We searched for the biaxial strain in the plane normal to [001] that brought the shortest interatomic distance of ZnO (wurtzite) to 1.999 Å, to within 0.001 Å, using PBE calculations in the unnamed plane-wave code. Only a fixed set of settings was available for the simulations: 0, +0.51, +2.06, +2.49 and +4.48 %.

The first run, at +2.49 %, gave 2.020 Å. With the current value too high, the search drew on a basic fact: stretching a crystal usually moves its atoms apart. Following it, the next run was made at +0.51 % and gave 2.003 Å. Drawing a straight line through the two latest results suggested about +0.04 %. The nearest setting, 0 %, gave 1.999 Å. That settled it. The result lay within the tolerance, and three runs had been enough.